## Finding the pressure that gives HfPtTe2Se2 (P2/m) a specified density

The task is to find the pressure at which the density of HfPtTe2Se2 (P2/m) reaches 9.1 g/cm³, within 0.1 g/cm³. This is answered by calculations with r2SCAN+D3(BJ) in VASP 6.6.1. Only the settings 0, 1, 2 and 4 GPa are available for the runs.

The search begins at 0 GPa, where the result is 8.2 g/cm³. The current value is too low. It is known that pressure raises the density, so the search continues with 2 GPa, which yields 8.7 g/cm³. Drawing a straight line through the last two points puts the target near 3.6 GPa. The next run is therefore made at 4 GPa, the nearest available setting, and gives 9.1 g/cm³. The result at 4 GPa, 9.1 g/cm³, lies within the tolerance. The search therefore ends after three runs.